The minimum direct gap of Li2TiF6 (P4_2/mnm) as a function of thickness of a film with (001) faces

We searched for the thickness of a film with (001) faces that brings the minimum direct gap of Li2TiF6 (P4_2/mnm) to 4.64 eV within 0.01 eV, calculating each setting with PBEsol in VASP. The available runs are restricted to 4.5, 8.9, 13.4 and 17.8 Å, and intermediate settings were not computed.

The first run, at 13.4 Å, gives 4.66 eV. As the result is too high and the direction is not yet known, a second run at 4.5 Å followed, giving 4.86 eV. Moving the wrong way, the result called for a run on the other side, at 17.8 Å, which yields 4.64 eV. The target, 4.64 eV, is thus reached within the tolerance after three runs, and the search ends.